The task was to set the pressure so that TiVSi4 (F222) had a lattice parameter b of 7.9696 Å, within 0.0060 Å. Calculations with r2SCAN in VASP 6.6.1 answered it. We could run the calculations at 0, 1.5, 3 and 6 GPa and at no other settings.

The search began at 0 GPa, which gave 8.0820 Å. So far the result was too high. It is known that pressure usually shortens the lattice parameters. That pointed to 3 GPa as the next setting. The run gave 8.0239 Å. The linear estimate from the last two runs was about 5.8 GPa. The nearest setting we could use was 6 GPa. There the value was 7.9704 Å. That met the tolerance. The search was over after three runs.